Our aim is to tune the share of Ga replaced by In until the Young's modulus of Sc3Al3Ga5BN12 (P31m) equals 182.84 GPa within 2.00 GPa, with every step computed using PET-OMat-S in UPET 0.3.1. In answering it, we can draw only on calculations at 40, 60, 80 and 100 %, the settings at which runs are possible.

A first calculation at 40 % returns 195.43 GPa. With the first setting at the end of the range giving a value that is too high, there is only one direction left in which to look. The search therefore continues with 80 %, which yields 176.97 GPa.

Drawing a straight line through the two latest results, we expect the target near 67 %. We therefore run at 60 %, the closest setting available, and obtain 183.08 GPa. Since this is within the tolerance, no further runs are needed, and the search ends after three runs.

The runs described above are gathered in the table that follows, arranged in the order in which they were performed.

```
share replaced (%)  Young's modulus (GPa)
40                                 195.43
80                                 176.97
60                                 183.08
```